To find the biaxial strain in the (001) plane at which InP (zinc blende) has a maximum zone-centre phonon frequency without LO shift of 305.0 cm⁻¹ (within 1.0 cm⁻¹), I ran a series of PBE+D3(BJ) calculations in CP2K. Calculations can only be run at the following settings: -3, -1.5, 0, +1.5 and +3 %.

At 0 %, the calculation gives 296.2 cm⁻¹. That is too low, and a single run does not show which way to go, so the next run was at -3 %. It gave 312.9 cm⁻¹. Drawing a straight line through the two most recent points puts the target near -1.6 %, so the next run is at -1.5 %, the closest setting available, and it yields 304.6 cm⁻¹. This agrees with 305.0 cm⁻¹ within the tolerance, so no further runs are needed.